The volume per atom we want: a search through crystals that contain sulfur

Which of 10 crystals that contain sulfur has a volume per atom of 20.4 Å³, to within 0.4 Å³? I answer it with PET-MAD-S 1.6 in UPET 0.3.1, one candidate after another. The mean atomic mass is known for all candidates, as listed below.

```
candidate     structure  mean atomic mass (u)
GaInS3              R3c                 56.14
MgAl2S4          spinel                 29.50
Mg2ZnHgTe3S        Pmm2                 91.18
Li3SbS4           I-43m                 33.85
W2MoS9            P-3m1                 62.68
InCdS2Cl           P2/m                 65.36
Li2Bi2Se3S         Imm2                 87.60
SnPb2TeS2          P3m1                120.80
ZnGeSeS            Pmm2                 62.26
Sn2Pb2TeSeS2       Pmm2                115.31
```

The choice follows a trend from earlier results for crystals that contain sulfur: a higher mean atomic mass mostly comes with a larger volume per atom. Li2Bi2Se3S goes first, at 23.8 Å³. The value is too high. Next is ZnGeSeS, with a lower mean atomic mass of 62.26 u, and it gives 21.0 Å³. The linear estimate from the last two results points to a mean atomic mass of about 56.83 u. GaInS3 is nearest among those left, with 56.14 u, and comes out at 20.2 Å³. This lies within the tolerance, so the search ends with this crystal after three runs.